# A crystal among crystals that contain gallium with the target minimum direct gap

The question was which of these 14 crystals that contain gallium reaches a minimum direct gap of 1.58 eV, give or take 0.05 eV. I worked through them one by one with PBE+D3 in SIESTA 5.4.2. Before these calculations I had relaxed the crystal structures with PBEsol.

I already had the mean atomic mass for all of them:

| candidate | structure | mean atomic mass (u) |
|---|---|---|
| AlGa2AsP2 | P3m1 | 50.5 |
| GaBSbAs | R3m | 69.3 |
| GaAlAs2 | P3m1 | 61.6 |
| GaIn3P4 | R3m | 67.3 |
| GaInP2 | P3m1 | 61.6 |
| AlGaIn2Sb4 | I-4 | 101.7 |
| Al5GaSb6 | Pmm2 | 77.9 |
| Ga5AsP4 | R3m | 54.7 |
| Al5GaP6 | Pmm2 | 32.5 |
| AlGaSbAs | Pmm2 | 73.3 |
| Al3Ga2InAs6 | Pm | 65.4 |
| Ga4As3P | Pm | 66.8 |
| AlGaIn2N4 | I-4 | 47.8 |
| Al5GaAs6 | Pmm2 | 54.5 |

Among crystals that contain gallium, a higher mean atomic mass has mostly gone with a smaller minimum direct gap in earlier results. I let that steer which candidate to try.

1. The first crystal I calculated was GaInP2, which gave 0.76 eV.
2. As the last result was too low, the search moved to a lower mean atomic mass and took Al5GaP6 (32.5 u), giving 1.56 eV.

So this is the crystal I was looking for, and I stopped after two runs.